## Finding the right strain along [1-100] under uniaxial stress for the volume per atom of Co2NiPt (P3m1)

Our aim was to tune the strain along [1-100] under uniaxial stress until the volume per atom of Co2NiPt (P3m1) came within 0.01 Å³ of 11.79 Å³. All runs were done in VASP with PBEsol. The calculations could be done at -2.4, -1.6, -0.8 and 0 % only.

The first run, at 0 %, gives 11.87 Å³. Our current value is too high. From physics we expect that stretching a crystal usually gives it more volume. Following that, we chose -0.8 %, and it gave 11.83 Å³. A straight line through the last two runs reaches the target at about -1.60 %. The nearest setting we can use is -1.6 %, and it gives 11.79 Å³. We stopped here, since this result is within the tolerance. In total the search took three runs.

Below is a table of all the runs mentioned above, kept in the order in which they were run.

```
strain (%)  volume per atom (Å³)
0                          11.87
-0.8                       11.83
-1.6                       11.79
```